### Looking through crystals that contain nitrogen for the right band gap

To find which of 16 crystals that contain nitrogen reaches a band gap of 4.26 eV (within 0.10 eV), I calculated candidates one after the other using LDA in Quantum ESPRESSO 7.5.

The table below collects the mean nearest-neighbour distance of the candidates from earlier calculations.

\begin{tabular}{lr}
\hline
candidate & mean nearest-neighbour distance (Å) \\
\hline
TiAl3N4 (P-43m) & 1.90 \\
AlB2N3 (P6\_3mc) & 1.59 \\
BN (P-6m2) & 1.44 \\
CaGeN2 (I-42d) & 1.99 \\
NbN (rock salt) & 2.18 \\
GeSn5N8 (Pm) & 1.96 \\
Ti2CN (P4/mmm) & 2.11 \\
Ge3N4 (I-43d) & 1.84 \\
Zr2N2O (I4/mmm) & 2.02 \\
Sc3AlN4 (P4/mmm) & 2.10 \\
Y2Sc3N5 (R-3m) & 2.28 \\
WMoN2 (Pmm2) & 2.15 \\
Y2Sc3AlN6 (P3m1) & 2.24 \\
BN (P6\_3/mmc) & 1.44 \\
P3N5 (Imm2) & 1.66 \\
Ca2TiGeN4 (I-4) & 1.99 \\
\hline
\end{tabular}

The guide here was a trend from earlier results for crystals that contain nitrogen, in which a larger mean nearest-neighbour distance mostly comes with a smaller band gap.

Y2Sc3AlN6 came first and gave 0.00 eV. To bring the value up, I chose AlB2N3, with a smaller mean nearest-neighbour distance of 1.59 Å, and it gave 3.58 eV. Too low, so I picked BN (P-6m2), whose mean nearest-neighbour distance of 1.44 Å is smaller. Its result was 4.19 eV. Since this is within the tolerance, this crystal is the answer, found after three runs.